### Sheets that contain antimony: matching a target electron affinity

Which of 8 sheets that contain antimony has an electron affinity of 4.14 eV, within 0.03 eV? Each candidate is calculated in turn. The calculations use HSE06+D3(BJ) in VASP 6.6.1. The structures used here come from an earlier relaxation with PBE+D3(BJ).

Earlier calculations give the band gap of each candidate. The table lists them.

| candidate | form | band gap (eV) |
|---|---|---|
| Sb2Se3 | 3 layers | 0.34 |
| Sb4Se3S3 | 2 layers | 1.48 |
| Bi3SbTe6 | 2 layers | 0.79 |
| BiSbS3 | 2 layers | 1.07 |
| Sb2Te2Se | single layer | 0.99 |
| BiSbBr6 | 2 layers | 3.15 |
| BiSb3Te6 | single layer | 1.12 |
| Sb2Te3 | single layer | 1.02 |

Earlier results for sheets that contain antimony show a trend. Those with a larger band gap mostly have a smaller electron affinity. This guides the choice. The rule applies only to sheets that contain antimony. The first candidate is Sb2Te3. Its electron affinity comes out at 4.08 eV. That is too low. The next candidate has a smaller band gap. It is Sb2Te2Se, with a band gap of 0.99 eV. It gives 4.14 eV. It matches the target of 4.14 eV. The search stops after two runs.